We searched 14 crystals of space group P-6m2 for one with a density of 2.639 g/cm³ (within 0.400 g/cm³). Candidates were calculated one after another with PBEsol in VASP.

For each candidate, the mean atomic mass was known beforehand:

```
candidate  mean atomic mass (u)
IrRu7                     112.5
CrMoCN                     43.5
Ni3Ag3Sn2                  92.1
Au3Pd3Sn2                 143.4
Hf2TaN3                    96.7
Ta2Nb3P5                   79.5
Cr4AlGaC2                  41.1
LuMg6Hf                    62.4
Al2AgAuO4                  52.9
Ag3IBr2                   101.7
RbLi2CuS2                  37.8
Ru6WMo                    110.8
Mo2AsP                     74.4
LiAl7                      24.5
```

Earlier results had shown that, for crystals of space group P-6m2, the mean atomic mass and density mostly rise together, a higher mean atomic mass going with a higher density. This informed the choice.

For Hf2TaN3, the first candidate, the result was 14.252 g/cm³. This was too high, so a crystal with a lower mean atomic mass came next: RbLi2CuS2, whose mean atomic mass is 37.8 u. It gave 3.226 g/cm³. The value was above the target. We moved to a lower mean atomic mass and took LiAl7 (24.5 u), which gave 2.497 g/cm³. The target was met by LiAl7 at 2.497 g/cm³.